Which of 11 crystals that contain niobium reaches an effective hole mass of 0.6 mₑ, within 0.1 mₑ? To answer this, I computed the effective hole mass of one candidate at a time with WC in SIESTA 5.4.2. The structures used here had been relaxed with PBE in advance.

From earlier calculations, I compiled the band gap of all candidates, as listed below.

| candidate | structure | band gap (eV) |
|---|---|---|
| SrLi2Nb2O7 | I4/mmm | 1.44 |
| KLiNb2O6 | R3m | 1.01 |
| LuNbSi2O8 | I-4m2 | 2.57 |
| Ba2NbInO6 | P4/mmm | 0.35 |
| Lu2TaNbO8 | P2 | 3.47 |
| Ba2LaNbS6 | C2/m | 0.63 |
| Ba3SrNb2O9 | P6_3/mmc | 3.27 |
| Li2Nb2PbO7 | I4/mmm | 1.45 |
| Li2TaNbO6 | R-3 | 2.66 |
| LuNbSiGeO8 | I-4m2 | 2.73 |
| TaNbV2O10 | Pm | 1.44 |

For crystals that contain niobium, previous results indicate that the effective hole mass is mostly larger when the band gap is larger. This guided my selection. I started the search with Li2Nb2PbO7, whose effective hole mass came out as 1.1 mₑ. This is too high, so I turned to a crystal with a smaller band gap: KLiNb2O6, whose band gap is 1.01 eV. It gave 2.1 mₑ. The result for KLiNb2O6 moved away from the target, contrary to the rule of thumb, so the band gap is evidently not all that matters. I continued the search nonetheless. With the result too high, I selected Ba2NbInO6, which has a smaller band gap of 0.35 eV. It yielded 0.6 mₑ. This agrees with 0.6 mₑ within the tolerance, so no further candidates needed to be examined.